Calculations with PBE in VASP 6.6.1 were made for one candidate after another, to find among 14 crystals that contain gallium one with a minimum direct gap of 1.56 eV within 0.06 eV. The mean atomic mass was already known for every candidate, as listed below.

```
candidate    structure  mean atomic mass (u)
ScAl2GaS6           R3                    36
Sc7GaN8           C2/m                    31
Ga2HgSe4           I-4                    94
GaInAsP            R3m                    73
AlGaAg2O4        P-3m1                    47
Al5GaSb2As4         P1                    62
AlGa2BP4            Pm                    38
Ba2VGaO6          Pmm2                    49
YSc2Ga2N5         R-3m                    39
GaIn3Cd2O8        R-3m                    55
AlGaO3              R3                    29
ScGaInN3         P-3m1                    45
Al3GaSb4           R3m                    80
GaAlAs2             C2                    62
```

Among crystals that contain gallium, a higher mean atomic mass had mostly gone with a smaller minimum direct gap in earlier results, and the candidates were chosen accordingly. First, Al5GaSb2As4 was calculated, giving 0.85 eV. The value lay below the target. AlGaAg2O4, with a lower mean atomic mass of 47 u, was calculated next and gave 2.08 eV. From the last two results, a straight line gave a mean atomic mass of roughly 53 u for the target. GaIn3Cd2O8, with 55 u, was nearest among those left and gave 0.97 eV. A linear estimate through the last two results suggested a mean atomic mass near 51 u. The nearest remaining candidate, Ba2VGaO6 at 49 u, yielded 1.60 eV. This crystal was the one sought, and no further candidates were examined.